Search of crystals of four elements for a wanted effective electron mass

Here the task is to pick, out of 14 crystals of four elements, one whose effective electron mass is 0.148 mₑ, within 0.030 mₑ. Each candidate is run separately with LDA in FLEUR. All calculations start from structures already relaxed with PBE. From earlier calculations, the band gap of each candidate is already known:

| candidate | structure | band gap (eV) |
|---|---|---|
| Al4SbAsP2 | Pmm2 | 0.51 |
| LiYSeO | P3m1 | 1.29 |
| MgCd2Se2S | Imm2 | 0.95 |
| SnPb2Te2Se | P-3m1 | 0.33 |
| BaCaSn2O6 | Fm-3m | 0.70 |
| LaScAl2O6 | Imm2 | 3.64 |
| LaTaPb2O6 | C2/m | 1.89 |
| BeCdSi2P4 | I-4 | 1.26 |
| ScAl2BiO6 | R3 | 2.91 |
| LaYGa2O6 | P4/mmm | 2.94 |
| LaLuMgO4 | I4mm | 2.83 |
| LaZnPO | P4/nmm | 0.48 |
| Al2CuAgS4 | I-4 | 1.44 |
| MgZnAl4O8 | F-43m | 4.24 |

Earlier results for crystals of four elements show that those with a larger band gap mostly have a larger effective electron mass, which helps guide the choice.

For LaLuMgO4, the first candidate, the calculation gives 0.558 mₑ. To bring the value down, Al2CuAgS4 is next, as its band gap is smaller (1.44 eV). The result is 0.195 mₑ. The last two results, joined by a straight line, reach the target at a band gap of about 1.26 eV. So next is BeCdSi2P4, with 1.26 eV, giving 0.343 mₑ. Against expectation, BeCdSi2P4 lands further from the target, which shows that band gap isn't the only factor. Since the result is above the target, I picked BaCaSn2O6, with a smaller band gap of 0.70 eV, and got 0.158 mₑ. With 0.158 mₑ, BaCaSn2O6 is within range of 0.148 mₑ. In total it took four runs.